### A search of crystals that contain strontium for a given elastic constant C44

Task: find which of 11 crystals that contain strontium has an elastic constant C44 of 49.39 GPa, within 3.00 GPa. Elastic constant C44 is calculated one candidate at a time with r2SCAN in the unnamed plane-wave code.

For each candidate, the formation energy is available from earlier calculations. The values are as follows.

```
candidate                  formation energy (eV/atom)
SrCuN (P6_3/mmc)                                -0.16
Sr2HfGeO6 (Fm-3m)                               -3.08
SrNiWAs2 (I-4m2)                                -0.50
SrHfO3 (cubic perovskite)                       -3.61
SrTiO3 (I4/mcm)                                 -3.46
SrMnSO6 (P312)                                  -1.94
Sr2HfNbO6 (P4/mmm)                              -3.32
SrSn2PbO6 (P4/mmm)                              -2.00
Sr2ZrPbO6 (Fm-3m)                               -2.69
SrCaTe2 (P4/mmm)                                -1.96
SrPdGe3 (I4mm)                                  -0.56
```

Earlier results for crystals that contain strontium show that those with a higher formation energy mostly have a lower elastic constant C44. This guides the choice of the next candidate.

Candidate one, Sr2HfNbO6, yields 72.16 GPa. To bring the value down, SrSn2PbO6 (formation energy -2.00 eV/atom, so higher) is tried: 90.28 GPa. The result for SrSn2PbO6 moved away from the target, against the rule of thumb. Formation energy is not the only factor. SrNiWAs2 follows, chosen for its higher formation energy of -0.50 eV/atom. Result: 16.66 GPa. SrMnSO6 follows, chosen for its lower formation energy of -1.94 eV/atom. Result: 50.62 GPa. With this result inside the tolerance, this crystal is the answer. The search ends.